The task is to find, among 10 crystals of two elements, a crystal with a density of 2.58 g/cm³, within 0.30 g/cm³. Candidates are calculated one after another with PBE+D3(BJ) in VASP 6.6.1.

For all candidates, the mean atomic mass is known in advance:

\begin{tabular}{lrr}
\hline
candidate & structure & mean atomic mass (u) \\
\hline
InAs & zinc blende & 94.9 \\
HfO2 & P2\_1/m & 70.2 \\
CaS & rock salt & 36.1 \\
C3O & Cmmm & 13.0 \\
TiH2 & I4/mmm & 16.6 \\
CdSe & zinc blende & 95.7 \\
PN & CsCl type & 22.5 \\
SiO2 & P-6m2 & 20.0 \\
SnH3 & ReO3 type & 30.4 \\
WTe2 & P6\_3/mmc & 146.3 \\
\hline
\end{tabular}

In earlier results for crystals of two elements, the mean atomic mass and the density mostly rise together: a higher mean atomic mass goes with a higher density. This is used to select the next candidate. For SiO2, taken first, the result is 3.58 g/cm³. The result exceeds the target. The next candidate therefore has a lower mean atomic mass: C3O (13.0 u), which gives 2.52 g/cm³. This crystal is therefore the one that was sought, and the search ends here.